The aim was to find the pressure that brings the density of CoSi2 (fluorite) to 5.45 g/cm³, within a tolerance of 0.02 g/cm³, on the basis of LDA calculations carried out in CP2K. Runs can be carried out only at 0, 5, 10 and 15 GPa, with no intermediate settings.

At 0 GPa, the initial run returns 5.21 g/cm³. With the current value too low, the choice of the next setting follows from the fact that pressure raises the density. Accordingly, 5 GPa is calculated next and yields 5.34 g/cm³. According to a linear estimate from the last two runs, the target is reached at about 9.2 GPa. At 10 GPa, the closest available setting, we find 5.45 g/cm³. This agrees with the target of 5.45 g/cm³ within the tolerance, and the search therefore ends here.

All runs described above are summarised below, listed in the sequence in which they were performed.

| pressure (GPa) | density (g/cm³) |
|---|---|
| 0 | 5.21 |
| 5 | 5.34 |
| 10 | 5.45 |